Required biaxial strain in the (100) plane for a target mean nearest-neighbour distance in MgZnO2 (Cm)

This memo tracks a search on MgZnO2 (Cm). The biaxial strain in the (100) plane is varied until the mean nearest-neighbour distance is 1.973 Å within 0.001 Å. All runs use rigid-ion Morse in LAMMPS 22 Jul 2025. The calculations cover -1, 0, +1 and +2 %. No other settings are available.

First run, at -1 %: 1.961 Å. The last result was too low. The next step follows because stretching a crystal usually moves its atoms apart. It is +1 %, which gives 1.970 Å. The last two points, joined by a straight line, hit the target near +1.7 %. Next run: +2 %. Result: 1.972 Å. This falls within the tolerance, and the search is done.

Run log, in chronological order:

```
strain (%)  mean nearest-neighbour distance (Å)
-1                                        1.961
1                                         1.970
2                                         1.972
```